The question is which strain along [110] under uniaxial stress brings the uniaxial stress of CaTiO3 (I4/mcm) to 4.425 GPa, within 0.500 GPa. Calculations with r2SCAN+D3(BJ) in the unnamed code answer it. Runs are possible only at -1.5, -0.75, +0.75 and +1.5 %.

Starting at -1.5 % yields -4.804 GPa. The value so far is too low. It is known that more stretching needs more tensile stress. This points to -0.75 %. The run there gave -2.336 GPa. A straight line through the last two runs reaches the target near +1.30 %. The nearest available setting is +1.5 %. It gives 4.310 GPa. This meets the target of 4.425 GPa within the tolerance. The search stops after three runs.